### Finding the biaxial strain in the (0001) plane that sets the minimum direct gap of MgTiBi2O6 (R-3)

Target: a minimum direct gap of 2.467 eV ± 0.005 eV for MgTiBi2O6 (R-3). Setting varied: biaxial strain in the (0001) plane. Method: PBEsol in FLEUR. Runs are available only at -3, -1.5, 0, +1.5 and +3 %.

Run 1 at 0 %: 2.482 eV. This is too high, and one run does not show which way to go, so a second run is made at −3 %. It gives 2.444 eV. A straight line through the last two runs reaches the target at about −1.2 %. The nearest available setting, −1.5 %, gives 2.457 eV. The target of 2.467 eV lies between the results for the neighbouring settings −1.5 % and 0 %, but neither is within the tolerance. The closest is −1.5 %, with 2.457 eV. A straight line between the two results reaches the target at about −0.9 %.